## Biaxial strain in the (110) plane and the strain normal to the plane of Hf3TiCN3 (P4mm)

Question: at which biaxial strain in the (110) plane does the strain normal to the plane of Hf3TiCN3 (P4mm) reach -0.898 %, within 0.090 %? Answered by calculations with r2SCAN in VASP. Restriction: the setting is limited to -2, -1, +1 and +2 %.

The first run is at -2 % and gives 0.880 %. It is known that a crystal that is stretched in a plane usually gets thinner across it. With the value too high, the search moves to -1 %, which gives 0.431 %. A straight line through the last two runs reaches the target at about +2.0 %. The nearest available setting is +2 %, which gives -0.853 %. That meets the target of -0.898 % within the tolerance, so no further run is needed.